Among 11 crystals of space group Imm2, one with a formation energy of -0.8447 eV/atom is wanted. Results within 0.0600 eV/atom count as a match. The formation energy comes from r2SCAN calculations in the unnamed code, done for one candidate after another. The table below lists the mean nearest-neighbour distance of each candidate. These values come from earlier calculations.

\begin{tabular}{lr}
\hline
candidate & mean nearest-neighbour distance (Å) \\
\hline
SiGe2Sn & 2.470 \\
AlGa2AsN2 & 2.006 \\
Al6CoNiRu & 2.444 \\
Cu2GeTe3 & 2.566 \\
ZnCd3SeS3 & 2.443 \\
Ga2InSbAs2 & 2.522 \\
MgZn4O5 & 1.967 \\
Zn3TeSeS & 2.446 \\
Mg3SeS2 & 2.471 \\
MgZn4S4O & 2.195 \\
Cu2GeO3 & 1.822 \\
\hline
\end{tabular}

Earlier results for crystals of space group Imm2 show a trend. Those with a larger mean nearest-neighbour distance mostly have a higher formation energy. We use this to guide the choice. The search begins with Zn3TeSeS. Its formation energy is -0.7601 eV/atom. The value lies above the target. A crystal with a smaller mean nearest-neighbour distance is therefore next. This is ZnCd3SeS3, at 2.443 Å. The result is -0.8303 eV/atom. This crystal meets the target. No further candidates need to be checked.